The aim is the biaxial strain in the (110) plane at which CuRh2Se4 (spinel) has a density of 7.32 g/cm³, to within 0.01 g/cm³. Calculations use PBEsol in VASP. The choice is limited to -1, -0.5, 0, +0.5 and +1 %, since calculations are possible at these settings and at no others.

Starting at 0 %, the result is 7.27 g/cm³. It is known that stretching a crystal usually lowers its density. Because the current value is too low, the next run used -0.5 % and obtained 7.29 g/cm³.

Drawing a straight line through the last two results puts the target near -1.25 %. The run at -1 %, the nearest setting, gives 7.32 g/cm³. That result is within the tolerance, and the search stops after three runs.